For SiC (wurtzite), the strain along [0001] under uniaxial stress is sought at which the minimum direct gap equals 3.833 eV within a tolerance of 0.005 eV. The calculations are done with WC in GPAW. A run may be performed at each of the settings -1.5, -1, -0.5 and 0 %, but at no other setting.

The first run, at 0 %, gives 3.868 eV.

The first run, at the extreme setting, gave a value that was too high, which leaves only one direction open. The run at -0.5 % comes next and yields 3.832 eV. The target is thus met within the tolerance, and the search concludes after two runs.